**Matching a target ionisation energy within films with (001) faces that contain selenium**

Which of these 12 films with (001) faces that contain selenium has an ionisation energy of 4.596 eV, within 0.090 eV? I calculate the ionisation energy one candidate at a time, with PBEsol in Quantum ESPRESSO 7.5.

Earlier calculations give the mean nearest-neighbour distance of each candidate:

```
candidate	crystal structure	film	mean nearest-neighbour distance (Å)
Si5Se2O8(001)	–	9 Å, Se at the surface	1.6810
Ti3SeO5(001)	–	14 Å, Se at the surface	1.8833
CdSe2O5(001)	C2/c	13.1 Å	1.7714
Co2GeSeS2(001)	P2_1	16.6 Å	2.2216
PbSe(001)	rock salt	9.3 Å	2.9584
ZrGeSeO3(001)	–	10 Å, Se at the surface	1.9397
Hf3Se2O4(001)	–	8 Å, Se at the surface	2.1553
Ti3Se2O4(001)	–	7 Å, Se at the surface	2.0377
Zn3W3Se4O8(001)	–	7 Å, Se at the surface	1.9993
Cs2Se(001)	Pnma	10.7 Å	3.4367
Os3Te2Se4(001)	–	9 Å, Te at the surface	2.4222
Os3Se4S2(001)	–	9 Å, S at the surface	2.3636
```

My choice follows earlier results for films with (001) faces that contain selenium, in which the ionisation energy is mostly lower where the mean nearest-neighbour distance is larger.

Ti3Se2O4(001) comes first. It gives 6.201 eV. The result is above the target, so the next pick has a larger mean nearest-neighbour distance. That is PbSe(001), with 2.9584 Å, and it gives 4.455 eV. Too low a result was obtained, and the next candidate, Os3Te2Se4(001), was picked for its smaller mean nearest-neighbour distance of 2.4222 Å. Its result is 4.605 eV. That is the crystal sought. I needed three runs to find it.